### Matching the minimum optical phonon frequency of TiSi (Cmmm) to a goal through the pressure

At what pressure does the minimum optical phonon frequency of TiSi (Cmmm) come to 161 cm⁻¹, within 2 cm⁻¹? Calculations with PBEsol in GPAW answer this. The available settings are limited to 0, 2.5, 5 and 7.5 GPa.

The first calculation is done at 5 GPa. It comes out at 170 cm⁻¹.

That is too high, and a single run doesn't tell us which way to go, so a second run is made at 0 GPa. It gives 150 cm⁻¹.

A linear estimate from the last two runs points to about 2.8 GPa. The nearest setting we can use is 2.5 GPa, and it gives 161 cm⁻¹.

This is close enough to the target, and no further runs are needed.